At which pressure does the lattice parameter a of HfTi2NbSi4 (Pmm2) come to 3.6271 Å, within 0.0040 Å? This is determined here by calculations with PBE, carried out in VASP. Only the settings 0, 3, 6 and 12 GPa were available for the runs.

At 0 GPa, the first calculation gives a value of 3.6635 Å. At this point the result is too high. It is known that pressure usually shortens the lattice parameters. This points the search toward 3 GPa, where the value is 3.6449 Å. A straight line through the last two runs reaches the target at about 5.9 GPa. The nearest available setting is 6 GPa, which gives 3.6244 Å. Since this falls within the tolerance, the search is finished.